Out of 11 crystals that contain antimony, we want the one with a minimum direct gap of 0.811 eV, within 0.020 eV. Calculations use PBE+D3 in VASP 6.6.1 and treat one candidate at a time. The structures used here were not relaxed with the same method: they had been relaxed with PBE+D3(BJ) beforehand. The following table gives the known mean atomic mass of each candidate.

\begin{tabular}{lrr}
\hline
candidate & structure & mean atomic mass (u) \\
\hline
BiSbS3 & C2/m & 85 \\
Sb2Te2Se & R3m & 116 \\
BiSbS3 & Cm & 85 \\
MgSbSe3 & R-3 & 77 \\
Sb2As2Te5Se & Pm & 111 \\
InSb3S6 & R3m & 67 \\
BiSbSe3 & Cm & 114 \\
InSb3Se6 & R3m & 95 \\
BiSbTe2Se & R3m & 133 \\
Sb4Te3S3 & Cm & 97 \\
Sb2Se3 & Pnma & 96 \\
\hline
\end{tabular}

In earlier work on crystals that contain antimony, crystals with a higher mean atomic mass mostly had a smaller minimum direct gap. We rely on this trend, within crystals that contain antimony, to pick the next candidate.

Starting with BiSbSe3, we find a minimum direct gap of 0.248 eV.

The result is below target, so MgSbSe3, with a lower mean atomic mass of 77 u, is next. It gives 1.078 eV.

The value exceeds the target, so Sb2Se3, with a higher mean atomic mass of 96 u, comes next and gives 0.818 eV.

That makes it the crystal we set out to find.